The aim here is to find the biaxial strain in the (11-20) plane for which Hf2Si3C5 (P3m1) has a volume per atom of 12.778 Å³, to within 0.030 Å³. Calculations were carried out with UPET 0.3.1 at the PET-OMAD-S+D3(BJ) level. Runs are available at 0, +1, +2 and +3 % and at no other settings.

The first run, at 0 %, gives 12.225 Å³.

Because stretching a crystal usually gives it more volume, a result that is too low points towards +1 %. The calculation at that setting gives 12.404 Å³.

A linear estimate based on the last two points places the target near +3.1 %. We therefore ran at +3 %, the closest setting available, and obtained 12.780 Å³.

With the target of 12.778 Å³ now matched within the tolerance, the search ends after three runs.